# The minimum direct gap of crystals of four elements and a search for a target value

Which of 8 crystals of four elements has a minimum direct gap of 0.429 eV, within 0.060 eV? Calculations in the unnamed code with r2SCAN answer this, one candidate after another. The table below gives the formation energy for each candidate. These values come from earlier calculations.

```
candidate           formation energy (eV/atom)
Mg2AlAgSe4 (I-42m)                     -1.1077
GaIn3SbP3 (R3m)                        -0.3041
ZnAlSbTe (R3m)                         -0.4089
Zr3Sn3P5N3 (P-6)                       -0.3935
MgZn3Cd2O6 (P31m)                      -1.6590
Zn5HgTe5S (P3m1)                       -0.5085
MgZnHgTe3 (P3m1)                       -0.5840
Ba2TiPbO6 (Fm-3m)                      -2.6599
```

Among crystals of four elements, a higher formation energy mostly goes with a smaller minimum direct gap. Earlier results show this. We use it to choose the next candidate.

The search begins with ZnAlSbTe, which gives 1.623 eV. This is above the target. A higher formation energy should help. GaIn3SbP3 has a formation energy of -0.3041 eV/atom, and its result is 0.407 eV. This crystal meets the target within the tolerance. No further candidates are needed.